Locating the pressure at which Al4CuRh (Cmmm) attains a prescribed lattice parameter a

The question here is at which pressure the lattice parameter a of Al4CuRh (Cmmm) reaches 5.4529 Å, within 0.0060 Å, and calculations with vdW-DF-C09 in SIESTA 5.4.2 are used to answer it. The calculations, however, can be carried out only at the settings 0, 5, 10 and 15 GPa, and the answer must therefore be sought among these values.

Starting at 15 GPa, one obtains 5.3816 Å.

It is known that pressure usually shortens the lattice parameters. With the current value too low, this fixes the side on which the search must continue, and the run with 10 GPa returned 5.4145 Å.

A linear estimate from the last two results places the target at about 4.2 GPa, so the next run is made at 5 GPa, the closest setting available, and gives 5.4554 Å.

The value is within the tolerance, so the search stops at this point.